We looked for the pressure that brings the lattice parameter a of FePdAs2Se2 (P2_1) to 5.82 Å, with a tolerance of 0.01 Å, using LDA in SIESTA. Only the settings 0, 2.5, 5, 7.5 and 10 GPa were possible for the runs.

At 0 GPa, the result is 5.85 Å. Since pressure usually shortens the lattice parameters and our value was too high, it made sense to try 5 GPa next. That run gave 5.79 Å. Drawing a straight line through the last two results puts the target near 2.5 GPa, so we ran the closest available setting, 2.5 GPa, and got 5.82 Å. We stopped here, since this result is within the tolerance. In total the search took three runs.